**Screening crystals of space group Cm that contain phosphorus for a target minimum direct gap**

Here is how I searched 8 crystals of space group Cm that contain phosphorus for a minimum direct gap of 1.540 eV, within 0.030 eV. The runs used revPBE in GPAW, one candidate at a time. I didn't relax the structures with the method used here. They had been relaxed with PBEsol beforehand.

Here are the candidates with their known mean atomic masses:

| candidate | mean atomic mass (u) |
|---|---|
| Ga5BP6 | 45.4 |
| Ga7As3P4 | 59.8 |
| Ga5As3P2 | 63.5 |
| In7As3P4 | 82.3 |
| Ga2AsP | 61.3 |
| Al3Ga2AsP4 | 41.9 |
| AlGa2InP4 | 50.6 |
| Ga5InP6 | 54.1 |

For crystals of space group Cm that contain phosphorus, earlier results show a clear trend. A higher mean atomic mass usually means a smaller minimum direct gap. So I picked candidates with that in mind.

The first run was for Ga5As3P2. It gave a minimum direct gap of 1.130 eV.

The result was below the target. So I went to a lower mean atomic mass and chose Ga5InP6 (54.1 u). That gave 1.560 eV.

That matches 1.540 eV within the tolerance. This is the one. It took two runs.